The task was to identify, among 10 crystals that contain lithium, a crystal with a volume per atom of 18.3 Å³ ± 0.6 Å³. I calculated candidates one by one using PBE in the unnamed code. The table below lists the mean atomic mass of each candidate, which was already known.

| candidate | structure | mean atomic mass (u) |
|---|---|---|
| LiSi2N2 | Cmmm | 18.22 |
| Li2B3 | P6_3mc | 9.26 |
| LiMgCl | P6_3mc | 22.23 |
| LiF3 | Im-3m | 15.98 |
| LiY3 | Im-3m | 68.41 |
| LiMo3 | Cu3Au type | 73.70 |
| LiGe2P3 | P-4m2 | 40.85 |
| LiNbSe2 | P6_3/mmc | 64.45 |
| Li3Ta2Sb3 | Pm-3m | 93.50 |
| LiSi2B3 | P-6m2 | 15.92 |

For crystals that contain lithium, earlier results show that a higher mean atomic mass mostly goes with a larger volume per atom, and I choose the next candidate on that basis. I began with LiY3, whose volume per atom I calculated as 30.5 Å³. To bring the value down, I picked LiSi2B3, with a lower mean atomic mass (15.92 u), and got 12.4 Å³. By a linear estimate from the last two results, the target corresponds to a mean atomic mass near 33.03 u. The closest candidate left is LiGe2P3, at 40.85 u. It gave 16.5 Å³. To bring the value up, I picked LiNbSe2, with a higher mean atomic mass (64.45 u), and got 18.4 Å³. This is the crystal the search was meant to find, and no further candidates need checking.